**Selection of a crystal with a target band gap from crystals that contain bromine**

The aim is to identify which of 11 crystals that contain bromine has a band gap of 2.131 eV within 0.090 eV. Candidates are calculated one after another with LDA in FLEUR. These calculations were performed on structures that had already been relaxed at the rev-vdW-DF2 level.

Known values of the mean atomic mass for the candidates are collected in the table below.

| candidate | structure | mean atomic mass (u) |
|---|---|---|
| FeBr2 | CdI2 type | 72 |
| BiBr3 | P2_1/c | 112 |
| Cr2BiIBr2 | Pmm2 | 100 |
| SnIBr | P3m1 | 109 |
| Cr2PIBr2 | Pmm2 | 70 |
| WAsBr | P-6m2 | 113 |
| PbBr2 | R-3m | 122 |
| SnPbBr4 | C2/m | 108 |
| PbIBr | P3m1 | 138 |
| GeIBr | P3m1 | 93 |
| PdBrCl | Cc | 74 |

In earlier results for crystals that contain bromine, the band gap is mostly larger when the mean atomic mass is higher. The selection of candidates is based on this.

The search starts with Cr2BiIBr2, which gives 0.000 eV.

The last result falls short of the target. A candidate with a higher mean atomic mass is therefore calculated: PbIBr (138 u), which yields 2.178 eV.

The target is met by PbIBr, with a value of 2.178 eV. The search required two runs.